The question is which of 11 crystals of two elements has a maximum zone-centre phonon frequency without LO shift of 719 cm⁻¹, within 20 cm⁻¹. Candidates were calculated one after another with LDA using VASP 6.6.1.

The following table gives the known mean atomic mass of every candidate.

<table>
<tr><th>candidate</th><th>structure</th><th>mean atomic mass (u)</th></tr>
<tr><td>SiGe</td><td>P3m1</td><td>50.36</td></tr>
<tr><td>HfB</td><td>rock salt</td><td>94.65</td></tr>
<tr><td>TmZn</td><td>CsCl type</td><td>117.16</td></tr>
<tr><td>LiI</td><td>rock salt</td><td>66.92</td></tr>
<tr><td>SnS2</td><td>CdI2 type</td><td>60.94</td></tr>
<tr><td>MgF2</td><td>Pa-3</td><td>20.77</td></tr>
<tr><td>Ag3Hg</td><td>Cu3Au type</td><td>131.05</td></tr>
<tr><td>CoTe</td><td>NiAs type</td><td>93.27</td></tr>
<tr><td>Ga2O3</td><td>R-3c</td><td>37.49</td></tr>
<tr><td>AlN</td><td>wurtzite</td><td>20.49</td></tr>
<tr><td>NbC</td><td>rock salt</td><td>52.46</td></tr>
</table>

For crystals of two elements, earlier results indicate that the maximum zone-centre phonon frequency without LO shift is mostly lower where the mean atomic mass is higher. This was taken into account when the candidates were chosen. The calculation for LiI, taken first, gave 173 cm⁻¹. A crystal with a lower mean atomic mass was needed after this low value, and AlN, at 20.49 u, was calculated, giving 730 cm⁻¹. The search was accordingly concluded, this crystal being the one that was looked for.